To answer at which share of V replaced by W the mean nearest-neighbour distance of VIr (Cmmm) reaches 2.592 Å within 0.008 Å, runs with BEEF-vdW in VASP 6.6.1 are carried out. Within this work, runs are possible at 0, 25, 50, 75 and 100 % and at no other settings.

The first run, at 25 %, gives 2.535 Å. The value is too low. Which way to move is not yet known from one run, so 75 % is tried next and gives 2.654 Å.

A straight line through the last two runs reaches the target at about 49 %. The nearest available setting is 50 %, and it gives 2.591 Å. This is within the tolerance, so the search ends here.